Among 13 crystals that contain tantalum, we look for one whose density equals 6.812 g/cm³ to within 0.300 g/cm³. The density is calculated with PBEsol in VASP, one candidate after another.

To steer the search we use the mean atomic mass, which is already known for every candidate, as shown in the table below.

```
candidate             mean atomic mass (u)
HfTaW2Si4 (Pmmm)                     104.9
Ta2NbWS8 (P-1)                        74.6
TaAlAs (C2)                           94.3
Li4TaNb3O12 (R3)                      34.0
TaNb3P4 (Cc)                          72.9
TiTa2VSi8 (Cm)                        57.1
Sr2TaAlO6 (R-3)                       47.9
TiTaWC3 (I4mm)                        74.8
TiTa2VGe4 (P2/m)                      93.9
Ta4CN3 (Fmm2)                         97.2
Ta4Ru2N3 (C2/m)                      107.6
TiTaCo2Rh2Ru2 (Pmmm)                  94.3
TaW4Mo3 (Cmmm)                       150.5
```

For crystals that contain tantalum, earlier results suggest that the mean atomic mass and the density tend to rise together: a higher mean atomic mass mostly comes with a higher density. This helps us choose among the candidates. For the first candidate, Ta4CN3, the density comes to 14.959 g/cm³. Since the result is too high, Li4TaNb3O12 comes next. Its mean atomic mass of 34.0 u is lower. The calculation gives 5.369 g/cm³. A linear estimate from the last two results places the target near a mean atomic mass of 43.5 u. Among those left, Sr2TaAlO6 comes closest with 47.9 u, and the calculation gives 6.764 g/cm³. Since this is within the tolerance of the target, this crystal is the one we were looking for.